Sought: a crystal, out of 12 point defects in crystals that contain silicon, whose defect formation energy is within 0.300 eV of 3.005 eV. Method: MACE-MPA-0. Program: MACE. One candidate per run. Table: outward shift of the neighbours of the candidates, from earlier calculations.

| candidate | crystal structure | defect | mean outward shift of neighbours (Å) |
|---|---|---|---|
| SiPbC2 | P3m1 | Pb vacancy (site 1 of 2), cell of 31 atoms | -1.496 |
| Ti3V2Si3 | P6_3/mcm | V vacancy, cell of 31 atoms | -0.029 |
| Si3Ge5Sn2 | I-4m2 | Sn vacancy, cell of 29 atoms | -0.476 |
| SiGeO4 | P-42_1m | Ge-on-Si antisite, cell of 24 atoms | 0.071 |
| SrSiO3 | cubic perovskite | O vacancy, cell of 39 atoms | 0.134 |
| Si3N4 | P6_3/m | N vacancy (site 1 of 2), cell of 41 atoms | -0.053 |
| SiGe3Sn2 | P3m1 | Si vacancy (next to 4 Sn), cell of 35 atoms | -0.359 |
| Si3Ge | R-3m | Si vacancy (next to 4 Si), cell of 31 atoms | -0.238 |
| V6SiGe | Pm-3 | Si-on-Ge antisite, cell of 32 atoms | -0.031 |
| Zr3SiO8 | P-43m | Si vacancy, cell of 47 atoms | 0.256 |
| Si7Ge | P-43m | Si vacancy (next to 1 Ge and 3 Si), cell of 31 atoms | -0.280 |
| SiC | R3m | Si-on-C antisite (site 3 of 5), cell of 40 atoms | 0.253 |

Among point defects in crystals that contain silicon, a larger outward shift of the neighbours mostly goes with a higher defect formation energy, according to earlier results. The choice of the next candidate follows this trend.

First, the Pb vacancy in SiPbC2 is calculated, giving -5.501 eV. Below target, so the next choice is the Si vacancy in SiGe3Sn2, with a larger outward shift of the neighbours of -0.359 Å. It yields 0.962 eV. From the last two results, a linear estimate places the target at an outward shift of the neighbours of about 0.000 Å. The candidate nearest to this is the V vacancy in Ti3V2Si3, with an outward shift of the neighbours of -0.029 Å. It gives 2.645 eV. Linear estimate from the last two points: target at an outward shift of the neighbours of about 0.042 Å. Closest remaining candidate: the Ge-on-Si antisite in SiGeO4, at 0.071 Å. Result: 3.105 eV. This crystal satisfies the tolerance for the target value 3.005 eV, which ends the search after four runs.